# Finding the share of Si replaced by Sn that gives Si5GeN8 (Pm) a target mean nearest-neighbour distance

At which share of Si replaced by Sn does the mean nearest-neighbour distance of Si5GeN8 (Pm) reach 1.90 Å, within 0.01 Å? We answer this with MACE-MPA-0 calculations in MACE 0.3.16. We can only run the calculation at the following settings: 0, 20, 60, 80 and 100 %.

We start at 20 % and obtain 1.77 Å. Too low. With only one point we do not yet know which way to move, so we run at 0 % and get 1.75 Å. The last step went the wrong way, so we turn to 60 %, on the other side. This gives 1.84 Å. A straight line through the last two runs reaches the target at about 100 %. The nearest setting available is 100 %, and it gives 1.99 Å. From the last two runs, a straight line suggests 76 %. We take the nearest available setting, 80 %, and obtain 1.90 Å. With this, we are within the tolerance of the target, and no further runs are needed.